Using LAMMPS with EAM, 12 crystals of space group I4/mmm that contain platinum are screened one at a time for a volume per atom of 12.3 Å³, within 0.1 Å³. For guidance, the table gives the already known mean atomic mass of every candidate.

```
candidate  mean atomic mass (u)
Pt                        195.1
Ni3Pt2                    113.2
Fe12PdPt3                  85.1
AuPt3                     195.6
FeCo4Pt3                  109.6
Fe2PdPt5                  149.2
FeNi4Pt3                  109.5
CoPt2                     149.7
MgPd2Pt5                  151.6
CuPt3                     162.2
Co2NiPt5                  144.0
FePd4Pt3                  133.3
```

Among crystals of space group I4/mmm that contain platinum, a higher mean atomic mass has mostly gone with a larger volume per atom in earlier results, and the search uses this as a guide.

1. CoPt2 was calculated first and gives 13.6 Å³.
2. Too high. Moving to a lower mean atomic mass, the next candidate is Ni3Pt2 (113.2 u), which gives 12.3 Å³.

Target of 12.3 Å³ met. This crystal is the one the search was after.